This search goes through 13 crystals of space group P4/mmm that contain iridium to find a maximum zone-centre phonon frequency without LO shift of 369.27 cm⁻¹ within 20.00 cm⁻¹. The calculations use MACE-MPA-0 in MACE, one candidate at a time.

Earlier calculations provide the volume per atom for every candidate. The following table collects these values.

```
candidate,volume per atom (Å³)
TiTaIr2,15.44
Ca2Ir2O5,13.26
TaNbIr2,16.19
Ti4Au3Ir,16.70
Cr6IrRuN2,10.81
Ti4Ag3Ir,16.92
Ni3IrSi8,13.99
FePdIr6,14.31
NiIrSn4,21.34
Al2CuIr,13.38
Ti4Cu3Ir,14.63
FeCoIr6,13.85
Al2Ir,17.01
```

Earlier results are available for crystals of space group P4/mmm that contain iridium. They show that the maximum zone-centre phonon frequency without LO shift mostly falls as the volume per atom rises, so a larger volume per atom points to a lower maximum zone-centre phonon frequency without LO shift. This guides the selection.

Candidate 1 is TiTaIr2. Its maximum zone-centre phonon frequency without LO shift is 255.42 cm⁻¹. The result is below the target. A smaller volume per atom is chosen next: FeCoIr6, with 13.85 Å³, which gives 210.94 cm⁻¹. Against expectation, the result for FeCoIr6 is further from the target. The volume per atom gives only a rough guide. Since the value is too low, Cr6IrRuN2 is taken next for its smaller volume per atom of 10.81 Å³. The result is 592.01 cm⁻¹. Drawing a straight line through the last two results gives a volume per atom near 12.59 Å³. Ca2Ir2O5, with a volume per atom of 13.26 Å³, is the nearest candidate left and yields 884.24 cm⁻¹. The rule of thumb fails for Ca2Ir2O5, whose result moved away from the target. The volume per atom does not account for everything. Since the value is too high, Al2CuIr is taken next for its larger volume per atom of 13.38 Å³. The result is 358.40 cm⁻¹. This crystal meets the target within the tolerance. The search is complete.